Matching a chosen volume per atom within a set of crystals of space group P4mm

Goal of this workflow: among 14 crystals of space group P4mm, find one whose volume per atom is within 0.9 Å³ of 17.7 Å³. The candidates are calculated one at a time in MACE at the MACE-MPA-0 level. We already have the mean atomic mass of all candidates. Here it is:

```
candidate     mean atomic mass (u)
In2Tl2IBr2Cl                120.07
Ba2SrTi3O9                   43.32
Mn3Al5CdCu3                  50.23
IrRuSiGe                     98.50
YSc2GaN4                     38.07
Rb3K3Ag2O2                   62.14
LiSnH3                       25.73
Au3Pt3Mo2                   171.01
Mg2Pb3As3                   111.87
WMoO6                        46.97
Ta3NbS10                     68.31
YAlInN3                      45.45
Al2CoNi3                     48.16
Mn2AlGaIn2                   72.70
```

Among crystals of space group P4mm, a higher mean atomic mass has mostly gone with a larger volume per atom in earlier results, and the search uses this to choose candidates. The first candidate is Mg2Pb3As3, and its volume per atom comes out at 25.0 Å³. That is too high, so we move to a crystal with a lower mean atomic mass: Ta3NbS10, at 68.31 u. It gives 34.8 Å³. For Ta3NbS10, the value went the wrong way despite the rule of thumb. The mean atomic mass does not tell the whole story. We need to come down, so we try LiSnH3, whose mean atomic mass of 25.73 u is lower. The calculation gives 17.9 Å³. That matches 17.7 Å³ within the tolerance, so this crystal is the one, found after three runs.